This section seeks the pressure that brings the lattice parameter c of AlIn2Sb2As (Imm2) to 6.08 Å within 0.01 Å, using a series of LDA calculations in GPAW. The set of settings at which calculations were possible is limited to 0, 1.5, 3 and 4.5 GPa.

At 0 GPa, the initial run yields 6.14 Å. The search has so far produced a value that is too high. As pressure usually shortens the lattice parameters, the next run is made at 1.5 GPa, which returns 6.08 Å. Since this agrees with the target of 6.08 Å to within the tolerance, the search concludes after two runs.